The question addressed here was at which biaxial strain in the (010) plane the volume per atom of SnPbTeS (Pmn2_1) would equal 29.0 Å³ to within 0.1 Å³. It was answered with rev-vdW-DF2 calculations in VASP. The grid of settings comprised -3, -2, -1 and 0 % only.

The first run, at 0 %, gave 29.5 Å³.

The value obtained so far was too high. Since stretching a crystal usually gives it more volume, the next run used −1 %, which gave 29.0 Å³.

This was within the tolerance, and the search ended.